**BaSrTi2O6 (Fm-3m): setting the minimum direct gap by adjusting the biaxial strain in the (110) plane**

The aim was a minimum direct gap of 1.736 eV for BaSrTi2O6 (Fm-3m), within 0.007 eV, by adjusting the biaxial strain in the (110) plane. All runs were PBE calculations in VASP 6.6.1. I should mention that I'm limited to 0, +0.5, +1 and +1.5 %, and runs at any other setting aren't possible.

I started at +1 %, which gave 1.676 eV. This falls short of the target. With only one point it is unclear in which direction to move, so the next run was at +1.5 %, which gave 1.638 eV. Going by a straight line through the two most recent runs, the target should lie near +0.21 %. I used the nearest available setting, 0 %, which gave 1.749 eV. The results at 0 % and +1 % bracket the target, so I went to +0.5 %, between them, and obtained 1.713 eV. So the search ends without a match. The target, 1.736 eV, falls between the results for the neighbouring settings 0 % and +0.5 %, and neither is within the tolerance. The closest result is 1.749 eV, for 0 %. On a straight line between the two, the target would be met at about +0.18 %.